Question: which of 10 crystals that contain chlorine has a minimum direct gap of 4.597 eV, within 0.200 eV? We calculate the minimum direct gap one candidate at a time, using optB86b-vdW in VASP. The geometries come from an earlier relaxation with PBE+D3(BJ). Known values of mean atomic mass for the candidates:

<table>
<tr><th>candidate</th><th>mean atomic mass (u)</th></tr>
<tr><td>CuCl (zinc blende)</td><td>49.50</td></tr>
<tr><td>YCl3 (C2/m)</td><td>48.81</td></tr>
<tr><td>CuCl (I4_1/amd)</td><td>49.50</td></tr>
<tr><td>ZnCdCl4 (C2/m)</td><td>53.27</td></tr>
<tr><td>MgCdCl4 (C2/m)</td><td>46.42</td></tr>
<tr><td>RbNaCl2O8 (R3m)</td><td>25.61</td></tr>
<tr><td>ZnCd2Cl6 (C2/m)</td><td>55.88</td></tr>
<tr><td>CuCl (wurtzite)</td><td>49.50</td></tr>
<tr><td>CuCl (P4_2/ncm)</td><td>49.50</td></tr>
<tr><td>Hf2PS2Cl (Pm)</td><td>81.25</td></tr>
</table>

In earlier results for crystals that contain chlorine, candidates whose mean atomic mass is higher mostly have a minimum direct gap that is smaller. We rely on this when choosing.

The search begins with ZnCdCl4, which gives 3.785 eV.

This is too low. So we pick a crystal with a lower mean atomic mass: MgCdCl4, at 46.42 u. It gives 4.026 eV.

The last two results suggest, by a straight line, a mean atomic mass of about 30.19 u. Among those left, RbNaCl2O8 is nearest with 25.61 u. It yields 4.418 eV.

This crystal meets the target of 4.597 eV within the tolerance. We stop here, after three runs.